Here the goal is an elastic constant C33 of 74.6 GPa, to within 3.0 GPa, and the candidates are 9 crystals of space group R3. Using CHGNet 0.3.0 in the chgnet package, we calculate them one at a time.

The table below collects the mean nearest-neighbour distance of each candidate, taken from earlier calculations.

| candidate | mean nearest-neighbour distance (Å) |
|---|---|
| FeRuBi2O6 | 2.11 |
| InNi2AsO6 | 1.94 |
| Ti2FeRuO6 | 1.96 |
| InNi2PO6 | 1.84 |
| AlFe2BiO6 | 2.00 |
| Mn2InBiO6 | 2.05 |
| ScFe3O6 | 2.01 |
| WSn3Pb3O12 | 2.09 |
| ScMn2BiO6 | 2.04 |

The choice is guided by a pattern seen earlier in crystals of space group R3. Those whose mean nearest-neighbour distance is larger mostly have a lower elastic constant C33.

The first candidate is ScMn2BiO6, with an elastic constant C33 of 129.0 GPa. The value lies above the target. A crystal with a larger mean nearest-neighbour distance should help, so WSn3Pb3O12 (2.09 Å) is next, giving 135.7 GPa. With WSn3Pb3O12, the value moved away from the target rather than toward it. The mean nearest-neighbour distance is a guide, not the whole answer, so we carry on. To lower the result, we chose FeRuBi2O6, whose mean nearest-neighbour distance is larger (2.11 Å). This gives 74.0 GPa. This crystal fits the target of 74.6 GPa, and the search ends here.